Among 11 crystals of four elements, we look for a maximum zone-centre phonon frequency without LO shift of 389.59 cm⁻¹ within 40.00 cm⁻¹. Candidates are run one after another with PET-OMAD-S in UPET 0.3.1.

For each candidate, the mean nearest-neighbour distance from earlier calculations is as follows.

```
candidate          mean nearest-neighbour distance (Å)
Mg6WSO12 (R-3)                                  1.8618
AlInB4Sb6 (Cm)                                  2.3460
CdPb3Se3S (R3m)                                 2.9290
HfRuWC (P-6m2)                                  2.3058
Al2In3BN6 (P3m1)                                1.8915
InCuSn2P4 (I-4)                                 2.3668
Al4GaAs2P3 (R3m)                                2.3890
Zn3GaAs2P (P-6m2)                               2.4447
CaGeBN (P4/nmm)                                 1.8538
MgCdAgSn (F-43m)                                3.0036
Hf2Nb2CN3 (P4mm)                                2.1703
```

The choice is guided by earlier results for crystals of four elements: where the mean nearest-neighbour distance is larger, the maximum zone-centre phonon frequency without LO shift is mostly lower.

A first run on CaGeBN yields 1291.83 cm⁻¹. Too high. Moving to a larger mean nearest-neighbour distance, we try MgCdAgSn (3.0036 Å) and get 167.68 cm⁻¹. With the result too low, we turn to CdPb3Se3S, which has a smaller mean nearest-neighbour distance (2.9290 Å). Result: 196.93 cm⁻¹. A straight line through the last two results puts the target at a mean nearest-neighbour distance of about 2.4376 Å. Of the candidates left, Zn3GaAs2P comes nearest with 2.4447 Å, and it gives 377.09 cm⁻¹. The search is therefore over: this crystal meets 389.59 cm⁻¹.